**Which of the crystals that contain rhodium has the wanted density?**

Out of 11 crystals that contain rhodium, which one has a density of 6.482 g/cm³ (within 0.200 g/cm³)? To find out, we calculated the density for the candidates one after the other, using LDA in SIESTA. For every candidate the mean atomic mass is already known, and we list it here.

| candidate | structure | mean atomic mass (u) |
|---|---|---|
| NiRh2 | Immm | 88.17 |
| Al3RhRu2 | P-3m1 | 64.33 |
| CuRh | P3m1 | 83.23 |
| Al3RhRu2 | Pmmm | 64.33 |
| AgRh | P3m1 | 105.39 |
| Al2CoRh | Heusler | 53.95 |
| Li2InRh | F-43m | 57.90 |
| NiRh2 | P-3m1 | 88.17 |
| Al4Rh | R-3m | 42.17 |
| Al4NiRhRu2 | R-3m | 58.96 |
| YRh5 | P6/mmm | 100.58 |

For crystals that contain rhodium, a higher mean atomic mass usually goes along with a higher density, based on earlier results. This helped us choose the next candidate.

For Al4Rh, our first candidate, we get a density of 4.677 g/cm³. The result is too low. Li2InRh, with a mean atomic mass of 57.90 u, is a candidate with a higher mean atomic mass, and it gives 6.512 g/cm³. This crystal fits the target of 6.482 g/cm³, and the search ends after two runs.